## Finding the biaxial strain in the (0001) plane that gives Cd2TeSe (R3m) a target strain normal to the plane

At which biaxial strain in the (0001) plane does the strain normal to the plane of Cd2TeSe (R3m) come to 2.80 %, within 0.30 %? This was determined from r2SCAN+D4 calculations in VASP 6.6.1. Runs can only be performed at the following settings: -3, -1.5, +1.5 and +3 %.

Starting at +3 %, the result is −2.53 %. The value so far is too low. Since a crystal that is stretched in a plane usually gets thinner across it, the next run uses −1.5 %, which gives 1.32 %. A straight line through the last two runs reaches the target at about −3.2 %. The nearest available setting is −3 %, which gives 2.65 %. The target of 2.80 % is thus met within tolerance, and the search stops here.